Aim of these runs: find the biaxial strain in the (001) plane at which the density of WB (I4_1/amd) comes to 16.015 g/cm³ within 0.030 g/cm³. Method: PBEsol, program: VASP. I can only run the calculations at -1.6, -0.8, 0, +0.8 and +1.6 %.

I start at 0 %, which gives 15.721 g/cm³. Stretching a crystal usually lowers its density. With the current value too low, that points me to -1.6 %, and the run there gives 16.002 g/cm³. Close enough to 16.015 g/cm³. I stop the search after two runs.